This entry tracks a search for the biaxial strain in the (0001) plane that brings the band gap of WMoTe3Se (P3m1) to 0.400 eV, within 0.020 eV, using LDA calculations in GPAW 26.7.0. The geometries used here come from an earlier relaxation with rev-vdW-DF2, not with the method that produced the tabulated values. Bear in mind that we can only look at -1.2, 0, +1.2 and +2.4 %, since those are the settings for which runs can be done here.

At 0 %, the starting point, the result is 0.581 eV. The result lies above the target. To learn which way to move, a second run was made at -1.2 %, and it gives 0.636 eV. The last step went the wrong way, so the next run is at +1.2 %, on the other side. It gives 0.391 eV. The search is finished: the result lies within the tolerance, reached in three runs. An interpolation between the runs puts the point where the value equals 0.400 eV at about +1.14 %.

Each run discussed above appears in the table below, in the order it was performed.

```
strain (%)  band gap (eV)
0                   0.581
-1.2                0.636
1.2                 0.391
```